This search determined the biaxial strain in the (001) plane at which the strain normal to the plane of Ge2CSO (Cc) equalled 0.12 % within 0.03 %, using PBE in GPAW 26.7.0. Only the settings -1.5, -0.75, +0.75 and +1.5 % were open to calculation.

The first run, at +1.5 %, gave −0.29 %. The value so far was too low. Since a crystal that is stretched in a plane usually gets thinner across it, the next run used −0.75 %, which gave 0.13 %. The target of 0.12 % was thereby met within the tolerance, and the search ended after two runs.